# Adjusting biaxial strain in the (001) plane to reach a target basal-plane lattice thermal conductivity at 300 K in Li2O (antifluorite)

This search looks for the biaxial strain in the (001) plane that brings the basal-plane lattice thermal conductivity at 300 K of Li2O (antifluorite) to 16.1 W/(m K) within 0.5 W/(m K). All runs use PET-OMAD-S in UPET. The available settings are -2, -1, +1 and +2 %, and runs at settings in between are not possible.

The first run, at +2 %, gives 14.0 W/(m K). Too low at the extreme setting means the remaining settings are all on one side. The next run uses +1 % and returns 15.9 W/(m K). With this result inside the tolerance, no further runs are needed.